Our aim is a crystal with a band gap of 1.154 eV, within 0.200 eV, among 11 crystals that contain nitrogen. We calculate candidates one after the other with G0W0@PBE in VASP. A relaxation with r2SCAN provides the crystal structures for these calculations.

Each candidate comes with a known mean atomic mass, listed below.

```
candidate  structure  mean atomic mass (u)
TiGeN2O           Cc                 32.90
YAlBN3          P3m1                 28.12
Ba2H3NO6       P-62m                 32.31
YGaIn4N6          Cm                 58.50
YIn5N6         P-3m1                 62.25
AlGa2N3           R3                 34.74
GaBN2           P3m1                 27.14
Y2ScIn3N6         C2                 54.27
GaAl3N4        P-4m2                 25.84
AlBN2           P3m1                 16.45
YInN2          P-3m1                 57.94
```

The choice follows a trend from earlier results for crystals that contain nitrogen: where the mean atomic mass is higher, the band gap is mostly smaller.

We start with AlGa2N3, which gives 3.956 eV. Too high. We therefore turn to YInN2, whose mean atomic mass is higher at 57.94 u, and obtain 1.298 eV. This is the crystal in question, and the search ends after two runs.